Among 13 crystals that contain cobalt, a crystal with a density of 10.282 g/cm³ (tolerance 0.300 g/cm³) is sought. Candidates are calculated one after the other with rVV10 using VASP 6.6.1.

The mean atomic mass of each candidate is already known and is listed below.

| candidate | structure | mean atomic mass (u) |
|---|---|---|
| CoSBr | Pmmn | 57.0 |
| CoCu2Au | F-43m | 95.7 |
| CoRu11 | Pmm2 | 97.6 |
| CoNi2Si6 | P-3m1 | 38.3 |
| CoSi2 | fluorite | 38.4 |
| AlCo | CsCl type | 43.0 |
| CoWSi | Pnma | 90.3 |
| TiCoSi | Pnma | 45.0 |
| MnCoNiSi | F-43m | 50.2 |
| TaCoTe2Se2 | P-6m2 | 108.8 |
| CoNiSi | Pnma | 48.6 |
| NbCoSb | half-Heusler | 91.2 |
| MnCoNiGe | F-43m | 61.3 |

In earlier results for crystals that contain cobalt, the mean atomic mass and the density mostly rise together: a higher mean atomic mass is accompanied by a higher density. The choice of candidates follows this trend.

Starting with CoNiSi, the result is 7.352 g/cm³. Since the result is too low, a higher mean atomic mass is required. The candidate CoWSi (90.3 u) gives 11.700 g/cm³. The value exceeds the target. Next, MnCoNiGe is chosen for its lower mean atomic mass (61.3 u), and 8.264 g/cm³ is obtained. On the basis of the results obtained and the rule by which the search was guided, the wanted crystal is expected to have a mean atomic mass between 61.3 u and 90.3 u. No untried candidate falls within this range, and the search is therefore closed without a match. The closest result, 11.700 g/cm³, was obtained for CoWSi.